**TiAl10W (P312): volume per atom controlled by biaxial strain in the (0001) plane**

The question is which biaxial strain in the (0001) plane gives TiAl10W (P312) a volume per atom of 15.66 Å³, allowing 0.02 Å³. It is settled by PBEsol calculations in the unnamed plane-wave code. The data cover the settings 0, +0.5, +1 and +1.5 % and no others.

A first calculation at 0 % returns 15.53 Å³.

Given that stretching a crystal usually gives it more volume, and that the present result is too low, the search continues with +0.5 %. The value there is 15.65 Å³. Here the result is close enough to 15.66 Å³ to fall within the tolerance, which ends the search.